### Finding the pressure that gives BaSrNb2O6 (P4/mmm) a chosen density

This part searches for a value of the pressure that brings the density of BaSrNb2O6 (P4/mmm) to 6.93 g/cm³. Results within 0.03 g/cm³ count as a match. The method is PBEsol, and the program is Quantum ESPRESSO 7.5. We were limited to runs at 0, 5, 10 and 20 GPa.

At 0 GPa, the first run gives 6.36 g/cm³. So far the result is too low. Since pressure raises the density, the next setting should be 10 GPa. The run with 10 GPa gives 6.67 g/cm³. A straight line through the last two runs reaches the target at about 18.4 GPa. The nearest available setting is 20 GPa. It gives 6.94 g/cm³. This meets the target of 6.93 g/cm³. The answer is 20 GPa, with 6.94 g/cm³. It took three runs in total.

The runs described so far are listed below. The first run is at the top.

\begin{tabular}{lr}
\hline
pressure (GPa) & density (g/cm³) \\
\hline
0 & 6.36 \\
10 & 6.67 \\
20 & 6.94 \\
\hline
\end{tabular}